We want to find the share of Ni replaced by Rh at which AlNi2Cu (Pmm2) has a lattice parameter a of 2.605 Å, give or take 0.006 Å. To get there we run PBEsol calculations in VASP. Keep in mind that runs are possible only at 0, 25, 50, 75 and 100 %, and at no other setting.

We begin at 50 %, which gives 2.667 Å. The result is too high, and we need a second point to know which way to move. At 25 % we get 2.624 Å.

We moved in the right direction but fell short. The next run is further on, at 0 %, and gives 2.605 Å. This result is close enough to the target of 2.605 Å, which ends the search.

To keep track, this is the full list of runs, in the order they were done.

```
share replaced (%)  a (Å)
50                  2.667
25                  2.624
0                   2.605
```